### Which pressure gives PbSe (rock salt) the elastic constant C11 we want

The question is at which pressure the elastic constant C11 of PbSe (rock salt) reaches 148 GPa, within 4 GPa. I answer it with PBE calculations in Quantum ESPRESSO 7.5. The available runs cover 0, 2, 4 and 6 GPa, with nothing in between.

My first run is at 4 GPa. It gives 161 GPa.
The value lies above the target. To find the direction, I add a run at 6 GPa, which gives 182 GPa.
Going by a straight line through the last two points, the target lies at about 2.8 GPa. So I take 2 GPa, the nearest setting, which gives 139 GPa.
Although 148 GPa falls between the results for the neighbouring settings 2 GPa and 4 GPa, neither of them comes within the tolerance, so the search ends without a match. Of the two, 2 GPa comes closest with 139 GPa, and interpolating linearly between them puts the target near 2.8 GPa.